Among 10 films that contain phosphorus, one is sought whose ionisation energy equals 5.46 eV, to within 0.04 eV. Candidates are calculated one after another with HSE06@PBE, using GPAW 26.7.0. The atomic positions and cell shapes were taken from earlier relaxations carried out with LDA. Earlier calculations provide the band gap of each candidate, as listed in the following table.

| candidate | crystal structure | film | band gap (eV) |
|---|---|---|---|
| GaIn2P3(100) | Imm2 | 6.0 Å | 1.140 |
| Al2Ga2In2As5P(11-20) | – | 8 Å, P at the surface | 1.737 |
| AlP(10-10) | wurtzite | 6.6 Å | 2.589 |
| Al2GaP3(11-20) | P3m1 | 7.7 Å | 2.032 |
| GaBP2(11-20) | R3m | 3.5 Å | 2.315 |
| Ga2AsP(11-20) | R3m | 9.7 Å | 1.400 |
| BP(110) | – | 8 Å, P at the surface | 1.290 |
| B3PN2(100) | Imm2 | 6.9 Å | 2.580 |
| Si15P2N18(0001) | – | 7 Å, P at the surface | 2.781 |
| Os2P2NCl(010) | Pc | 5.6 Å | 0.703 |

In films that contain phosphorus, a larger band gap has usually been associated with a higher ionisation energy. This observation, limited to films that contain phosphorus, guides the order in which candidates are examined.

The initial candidate, GaBP2(11-20), gives a value of 6.09 eV. Since the value exceeds the target, the search turns to a crystal with a smaller band gap, namely Ga2AsP(11-20) (1.400 eV). The result is 5.46 eV. At 5.46 eV, the value obtained for Ga2AsP(11-20) meets the target, and the search concludes after two runs.